Of 10 crystals of space group P4/mbm that contain oxygen, one is sought whose effective electron mass is 0.426 mₑ, within 0.009 mₑ. Runs use PBE in VASP, one candidate after another.

Each candidate has a known band gap from earlier calculations. They are as follows.

```
candidate,band gap (eV)
LiTaO3,2.39
SrHfO3,3.70
NaTaO3,2.29
Sr2ZrPbO6,1.15
Sr2ZrSnO6,2.70
SrSnO3,1.38
Sr2HfSnO6,2.67
HfPbO3,2.25
Sr2ZrHfO6,3.82
MgHfO3,2.05
```

Among crystals of space group P4/mbm that contain oxygen, a larger band gap has mostly gone with a larger effective electron mass in earlier results. The search uses this as a guide, within crystals of space group P4/mbm that contain oxygen. SrSnO3 is calculated first and gives 0.268 mₑ. Since the value is too low, LiTaO3 is chosen for its larger band gap of 2.39 eV. Its result is 0.452 mₑ. Linear estimate from the last two results: a band gap of about 2.25 eV. The closest remaining candidate is HfPbO3, at 2.25 eV. It gives 0.290 mₑ. Below the target, so the search moves to a larger band gap. NaTaO3, with 2.29 eV, gives 0.426 mₑ. Having found the crystal that meets the target, the search stops after four runs.